The question addressed is which of 12 films with (010) faces that contain oxygen has an ionisation energy of 2.2 eV, within 0.1 eV. The ionisation energy is calculated one candidate at a time with PBE in VASP.

Below, the candidates are listed together with their mean nearest-neighbour distance, known from earlier calculations.

| candidate | crystal structure | film | mean nearest-neighbour distance (Å) |
|---|---|---|---|
| GeO2(010) | Pbcn | 5.4 Å | 1.83 |
| Cs3ClO(010) | Pnma | 9.0 Å | 2.82 |
| Au2O3(010) | Fdd2 | 9.7 Å | 1.99 |
| NaAlO2(010) | Pna2_1 | 10.6 Å | 1.88 |
| NaNO2(010) | Imm2 | 5.5 Å | 1.54 |
| Sc2TiSiO7(010) | Cm | 8.8 Å | 1.78 |
| Mg2ZnO3(010) | C2/m | 13.6 Å | 2.08 |
| HfO2(010) | P2_1/c | 10.4 Å | 2.03 |
| La2MgTiO6(010) | P2_1/c | 8.5 Å | 2.04 |
| ZrO2(010) | P2_1/c | 5.2 Å | 1.98 |
| MgZn2O3(010) | Imm2 | 4.9 Å | 1.90 |
| TiGeO4(010) | Cmmm | 9.8 Å | 1.90 |

Earlier results for films with (010) faces that contain oxygen show that those with a larger mean nearest-neighbour distance mostly have a lower ionisation energy. This trend is used to guide the choice of candidates.

A first calculation was made for MgZn2O3(010), giving 5.9 eV. The last result lies above the target, which points to a crystal with a larger mean nearest-neighbour distance. Cs3ClO(010), at 2.82 Å, produces 2.3 eV. This crystal is therefore taken to be the one sought, and the search is concluded after two runs.